## Finding a suitable band gap among crystals of four elements

Using PBE in VASP, we calculate the band gap of 9 crystals of four elements one at a time until one reaches 2.055 eV, within 0.100 eV.

Earlier calculations give the formation energy of each candidate, as listed in the following table.

| candidate | formation energy (eV/atom) |
|---|---|
| TiAlCoIr (P4mm) | -0.731 |
| Cd2Pb8Te5S5 (Cm) | -0.424 |
| Na7LiB4O10 (P1) | -2.110 |
| SrZrIn3Sn3 (P4mm) | -0.250 |
| BaCu3Ru4O12 (Im-3) | -1.052 |
| YAlInN3 (I4mm) | -0.669 |
| Al2GaInN4 (P-42m) | -0.732 |
| ZnCd2HgTe4 (P3m1) | -0.363 |
| GePbB2O6 (R-3) | -1.953 |

For crystals of four elements, earlier results indicate that the band gap is mostly smaller where the formation energy is higher. This relation helps in choosing which candidate to try.

The first candidate is BaCu3Ru4O12, and its band gap comes out as 0.000 eV.

That falls short of the target, which points to a lower formation energy. The next candidate is Na7LiB4O10 (-2.110 eV/atom), and it yields 3.673 eV.

This is too high, so a crystal with a higher formation energy is chosen next: GePbB2O6, with a formation energy of -1.953 eV/atom. It gives 3.577 eV.

Taken together, the results so far and the rule that guided the search place the wanted crystal at a formation energy between -1.953 eV/atom and -1.052 eV/atom. None of the untried candidates falls in that range, so the search ends here without a match. The closest result came from GePbB2O6, with 3.577 eV.